The question addressed is which of 13 crystals of space group R-3m reaches a Debye temperature of 224.18 K, within 20.00 K. The Debye temperature is obtained candidate by candidate from MACE-MPA-0 calculations in MACE. For all candidates, the mean atomic mass is available in advance, as shown below.

| candidate | mean atomic mass (u) |
|---|---|
| TaNbCo4 | 85 |
| Ga4C | 58 |
| ScInN2 | 47 |
| IrMo | 144 |
| NaAg7O4 | 70 |
| CsIBr2 | 105 |
| CoPt | 127 |
| KAsO2 | 37 |
| HfSn3Se4S4 | 82 |
| HfTaO4 | 71 |
| Ti5C2N3 | 31 |
| Zn2GaIn3O8 | 48 |
| Y2AlGa2N5 | 41 |

In earlier results for crystals of space group R-3m, the crystals with a higher mean atomic mass mostly have a lower Debye temperature. The search makes use of this.

The first candidate is Y2AlGa2N5, with a calculated Debye temperature of 483.81 K. This is too high, so a crystal with a higher mean atomic mass is taken next. The choice is HfSn3Se4S4, with a mean atomic mass of 82 u, and it gives 214.11 K. The search among the crystals is therefore complete, with this crystal meeting the target of 224.18 K.